Target: ionisation energy of MoSe2 (single layer) equal to 5.403 eV, within 0.008 eV. The share of Mo replaced by W needed is found from WC calculations in SIESTA 5.4.2. Geometries: relaxed earlier with PBEsol. No settings other than 0, 25, 50, 75 and 100 % can be run.

Run 1, at 50 %: 5.378 eV.

Too low, but one run does not show which way to go. At 100 %, 5.296 eV is obtained.

A straight line through the last two runs reaches the target at about 35 %. The nearest available setting, 25 %, gives 5.417 eV.

No setting meets the tolerance. The target of 5.403 eV lies between the results for 25 % and 50 %, which are neighbouring settings, but neither result is close enough. The closest is 25 %, with 5.417 eV. A straight line between the two results reaches the target at about 34 %.